The volume per atom of Na3Sb (P6_3/mmc) as a function of uniaxial strain along z

We searched for the uniaxial strain along z that brings the volume per atom of Na3Sb (P6_3/mmc) to 28.42 Å³ within 0.04 Å³, calculating each setting with PBEsol in the unnamed code. Calculations are available only at -3, -2.25, -1.5, -0.75 and 0 %, so the answer is limited to these settings.

Starting at 0 %, we obtain 28.88 Å³.

So far the result is too high. Because stretching a crystal usually gives it more volume, the search continued with -0.75 % and obtained 28.66 Å³.

A straight line through the last two runs reaches the target at about -1.57 %. The nearest available setting is -1.5 %, which gives 28.44 Å³.

This is within the tolerance, which ends the search after three runs.